A search of crystals that contain oxygen for a prescribed elastic constant C33

One of 15 crystals that contain oxygen is to be identified whose elastic constant C33 comes to 214.9 GPa, within 10.0 GPa. The candidates are calculated in turn with PBE in the unnamed code. Values of the volume per atom are available for every candidate from prior calculations. They are given in the table.

```
candidate,structure,volume per atom (Å³)
NbO2,P4_2/mnm,11.980
CaTiSO2,P3m1,14.230
FeO,R-3m,9.704
Ga2MoO6,P4_2/mnm,10.709
K2RuMoO6,P4/mmm,12.151
Ca2ZrTiO6,P4/mmm,12.923
ZrO2,I4_1/amd,14.572
MgZnO2,P-6m2,11.578
K4TaSbO6,P3,17.851
ScAlCu2O4,P-3m1,11.648
AlGaIn2O6,P-6m2,11.610
HfO2,P4_2/nmc,11.399
ZnCdGe2O6,R3,11.769
Zn2AlGaIn2O8,R3m,11.862
Al3InO6,R-3,9.817
```

Among crystals that contain oxygen, a larger volume per atom has mostly gone with a lower elastic constant C33 in earlier results, and the choice is made accordingly. The search begins with K4TaSbO6. Its elastic constant C33 is 107.4 GPa. Since the value is too low, the search moves to a smaller volume per atom and takes ZrO2 (14.572 Å³), which yields 210.1 GPa. The crystal sought has thereby been found, after two runs in total.